## Finding the strain along [0001] under uniaxial stress that gives Ga3AlAs4 (P3m1) a chosen band gap

The aim here is a band gap of 0.360 eV for Ga3AlAs4 (P3m1), to within 0.008 eV, by adjusting the strain along [0001] under uniaxial stress. Each trial is a calculation with PBE in VASP 6.6.1. The calculations can only be carried out at a fixed set of settings, namely -1.5, -0.75, 0, +0.75 and +1.5 %.

At 0 %, the starting point, the result is 0.408 eV. The value is above the target, but from one run we cannot yet tell which way the setting should change. A second run at +1.5 % gives 0.307 eV.

A linear estimate from the last two runs puts the target near +0.71 %. The nearest setting we can use is +0.75 %, and it yields 0.361 eV. This result is within the tolerance, which brings the search to an end.